The biaxial strain in the (001) plane at which Ga5As4P (I-4) attains a volume per atom of 22.697 Å³, within 0.040 Å³, is sought through calculations with WC in GPAW. Values exist only at -1.5, -0.75, 0, +0.75 and +1.5 %, with no intermediate settings.

The search starts at +1.5 %, with 22.851 Å³. The value so far is too high. Since stretching a crystal usually gives it more volume, the next run uses +0.75 %, which gives 22.678 Å³. The target of 22.697 Å³ is thus met within the tolerance.